The aim is to find the biaxial strain in the (0001) plane at which YScAlN3 (P3m1) attains a band gap of 0.35 eV, to within 0.01 eV. Calculations with PW91 in GPAW 26.7.0 provide the answer. Only the settings -3, -2, -1 and 0 % enter the calculations, so the answer must come from among them.

At 0 %, the first calculation yields 0.41 eV. With the first run at the edge of the range and its value too high, every remaining candidate lies on one side. The search turns to -1 % and obtains 0.38 eV.

A linear estimate places the target at about -2.0 %. Taking the nearest available setting, -2 %, we obtain 0.35 eV. With this result inside the tolerance, the search concludes.